We want the strain along [001] under uniaxial stress at which CuPN2 (I-42d) has a band gap of 1.762 eV. A deviation of up to 0.008 eV is acceptable. The calculations use LDA in CP2K. The allowed settings are -3.6, -2.4, -1.2 and 0 %, and no others.

Start with a run at 0 %. This gives 1.870 eV. The first setting lies at the end of the range. Its value is too high. So the search continues on the one side that is left, with −1.2 %. This gives 1.814 eV. A straight line through the last two runs reaches the target at about −2.3 %. The nearest available setting is −2.4 %. It gives 1.762 eV. The result agrees with the target 1.762 eV within the tolerance. We stop after three runs.